At which pressure does the density of Ni2Ge (P6_3/mmc) reach 9.318 g/cm³? We allow a tolerance of 0.040 g/cm³ and find the answer with PET-OMat-S calculations in UPET. Only the following settings are open to us for calculations: 0, 5, 10, 15 and 20 GPa. Any answer must come from one of these.

Our first calculation is at 20 GPa, and the result is 9.723 g/cm³.

At this point the result is too high. Here a basic fact helps us: pressure raises the density. Following it, we choose 15 GPa for the next run and obtain 9.539 g/cm³.

A straight line through the last two runs reaches the target at about 9.0 GPa. The nearest setting available is 10 GPa, and it gives 9.336 g/cm³.

That result lies within the tolerance, and we can stop here. The search took three runs.